At what biaxial strain in its plane does the film height of Ga2TeSe (single layer) come to 4.798 Å, within a tolerance of 0.006 Å? Calculations with MACE-MPA-0 in MACE are used to find out. For this question the available runs cover 0, +1, +2 and +3 % only.

At 0 %, the starting point, the calculation yields 4.907 Å. Too high at the extreme setting, so the next run moves inward. At +2 % the result is 4.833 Å.

A linear estimate from the last two results puts the target near +2.9 %, so the next run is at +3 %, the closest setting available, and gives 4.797 Å. This result lies within the tolerance, and the search ends.

Below, the same runs are set out one per row, following the order in which they were made.

| strain (%) | height (Å) |
|---|---|
| 0 | 4.907 |
| 2 | 4.833 |
| 3 | 4.797 |